At what biaxial strain in the (001) plane does the in-plane stress of RuSb2 (Pnnm) reach 7.576 GPa, within 0.800 GPa? To be settled by SCAN calculations in VASP 6.6.1. Only -2.4, -1.2, +1.2 and +2.4 % can be run, and nothing else is available.

Began at −2.4 % and got −8.867 GPa. As the value is too low and more stretching needs more tensile stress, the search moves to +1.2 %. This gives 3.847 GPa.

The last two runs, joined by a straight line, meet the target at roughly +2.3 %. Using +2.4 %, the nearest available, gives 7.201 GPa. Inside the tolerance, so search finished. Total: three runs.

The table below gives every run, in the order carried out.

| strain (%) | in-plane stress (GPa) |
|---|---|
| −2.4 | −8.867 |
| 1.2 | 3.847 |
| 2.4 | 7.201 |